Searching crystals that contain cadmium for a chosen minimum direct gap

We have 15 crystals that contain cadmium and want one whose minimum direct gap is 1.13 eV, plus or minus 0.08 eV. One candidate at a time, we calculate it with revTPSS in VASP. We took the structures as relaxed with PBEsol and then ran the calculations on them. The mean atomic mass of every candidate is known in advance, so here it is.

```
candidate           mean atomic mass (u)
Zn2Cd3Se2S3 (R3m)                  72.21
Mg2Zn3Cd3O8 (P3m1)                 44.37
BaSrCdO3 (Imm2)                    64.23
ZnCd3Se4 (P3m1)                    89.81
MgCdSe2 (P3m1)                     73.66
ZnCd3SeS3 (R3m)                    72.22
LaCd2SbO6 (R-3)                    58.15
Cd2TeSe (P-4m2)                   107.85
ZnCd5S6 (P3m1)                     68.32
MgCdF4 (Cmmm)                      35.45
Cd3HgTe3Se (R3m)                  124.95
Cd2PI (P3m1)                       95.67
SrCd2As2 (P-3m1)                   92.46
Mg2ZnCdO4 (P4/mmm)                 36.30
MgCdTe2 (P3m1)                     97.98
```

Among crystals that contain cadmium, a higher mean atomic mass has mostly gone with a smaller minimum direct gap in earlier results, so we can use the mean atomic mass as a guide.

We start with SrCd2As2, and its minimum direct gap comes out at 0.36 eV.

The value is below the target, so we move to MgCdSe2, with its lower mean atomic mass of 73.66 u. It gives 1.62 eV.

The result is above the target, so we pick a crystal with a higher mean atomic mass, namely ZnCd3Se4 at 89.81 u, and get 0.87 eV.

So where does that leave us? Going by the results so far and the rule we used to steer the search, the crystal we want should have a mean atomic mass somewhere between 73.66 u and 89.81 u. None of the candidates we haven't tried yet falls in that window. The closest we got was ZnCd3Se4, at 0.87 eV, so after three runs this is where the search ends without a match.